Among 15 crystals of four elements, I search for a minimum direct gap of 1.892 eV within 0.200 eV, using LAK in VASP for one candidate after another. The geometries used here had been relaxed with PBEsol in advance.

Each candidate's mean atomic mass is known beforehand and appears below.

\begin{tabular}{lrr}
\hline
candidate & structure & mean atomic mass (u) \\
\hline
Ca2TaGaO6 & I4/m & 43 \\
MgZnCd3Te5 & R3m & 106 \\
KSc2AgTe4 & P2/m & 93 \\
BaSrZr2O6 & P4/mmm & 50 \\
TaPb2SbO6 & Amm2 & 81 \\
YAl2InN4 & R3m & 39 \\
Al3GaInAs5 & Imm2 & 64 \\
Hf2TiSiO8 & I-4m2 & 47 \\
Ga2InSb2As & Imm2 & 95 \\
AlIn2SbAs2 & P3m1 & 88 \\
Al2GaInP4 & Cm & 45 \\
Ba2VBiO6 & I4/m & 63 \\
CsRbZrF6 & P3m1 & 47 \\
Cd5Te2SeS2 & R3m & 96 \\
Mg3HgTe3S & Pmm2 & 86 \\
\hline
\end{tabular}

For crystals of four elements, a higher mean atomic mass has mostly gone with a smaller minimum direct gap in earlier results, and this guided my choice.

The first candidate is Ga2InSb2As, with a minimum direct gap of 0.250 eV. To bring the value up, I pick TaPb2SbO6, with a lower mean atomic mass (81 u), and get 1.244 eV. A straight line through the last two results puts the target at a mean atomic mass of about 72 u. Of the remaining candidates, Al3GaInAs5 comes nearest (64 u), and it gives 1.835 eV. This is the crystal I was looking for.